## Which biaxial strain in the (100) plane gives MnFeCoPt (Pmmm) the in-plane stress I want

The question here is which biaxial strain in the (100) plane gives MnFeCoPt (Pmmm) an in-plane stress of 2.619 GPa, within 0.300 GPa. I calculated it with PBEsol in VASP 6.6.1. Runs are possible at -1, -0.5, +0.5 and +1 % and at no other settings.

The first run, at −1 %, gives −3.124 GPa.

The result so far is too low. Since more stretching needs more tensile stress, I moved to −0.5 %, which gives −1.505 GPa.

By a straight line through the two latest results the target lies at about +0.77 %. At +1 %, the closest available, I get 2.708 GPa.

This lies within the tolerance, which ends the search after three runs.